Which of 15 crystals of space group R3 has a formation energy of -2.266 eV/atom? A deviation of up to 0.090 eV/atom is accepted. The formation energy is computed with r2SCAN in VASP, for one crystal after another. Each candidate has a mean nearest-neighbour distance from earlier calculations. These values are collected in the following table.

| candidate | mean nearest-neighbour distance (Å) |
|---|---|
| Si7C | 2.09 |
| Ga7As6P | 2.42 |
| In6NiCu2Ag3Au3 | 2.70 |
| Pt4BiSb7 | 2.69 |
| Fe3SeO6 | 1.88 |
| Cd3SeS2 | 2.56 |
| Li7VO6 | 1.88 |
| In7As6P | 2.62 |
| SnAsPS6 | 2.31 |
| GaCuSi2O6 | 1.81 |
| TiCo2SnO6 | 1.97 |
| CsKPbH6O6 | 1.31 |
| FeRuSb2O6 | 2.00 |
| SnSbPS6 | 2.34 |
| Al7As6P | 2.43 |

For crystals of space group R3, earlier results show a trend. Where the mean nearest-neighbour distance is larger, the formation energy is mostly higher. The choice of candidates follows this trend.

The search starts with Al7As6P. The result is -0.648 eV/atom. The value is too high. GaCuSi2O6 is calculated next, because its mean nearest-neighbour distance of 1.81 Å is smaller. The result is -2.200 eV/atom. The target of -2.266 eV/atom is met by this crystal. The search stops after two runs.